## Finding the strain along [1-100] under uniaxial stress that gives GaAlN2 (P3m1) the volume per atom we want

We run MACE with MACE-MPA-0 on GaAlN2 (P3m1) and change the strain along [1-100] under uniaxial stress until the volume per atom lands on 11.20 Å³, within 0.01 Å³. We can only run calculations at -1.5, -1, -0.5 and 0 %, so those are the settings we have to work with.

Our first try is at -1.5 %, and it comes out at 11.11 Å³. Right now we are too low. Here the physics helps: stretching a crystal usually gives it more volume. That points us to -1 %, which gives 11.14 Å³. We take a linear estimate through the last two runs: about 0.00 %. The nearest available setting, 0 %, gives 11.20 Å³. That falls inside the tolerance around the target, and we are done after three runs.